Which biaxial strain in the (100) plane brings the in-plane stress of GaInO3 (Cm) to 4.19 GPa, within 0.50 GPa, can be answered with PBE calculations in VASP, and that is what was done here. Runs are only possible at -3, -1.5, +1.5 and +3 %, so the answer has to come from one of those settings.

At -3 %, the first result is -5.06 GPa. Because more stretching needs more tensile stress, a result that is too low points toward -1.5 %. Running that setting gives -2.54 GPa. Drawing a straight line through the two most recent points puts the target near +2.5 %, so the next run is at +3 %, the closest setting available, and it yields 4.30 GPa. That falls within the tolerance, so no further runs are needed.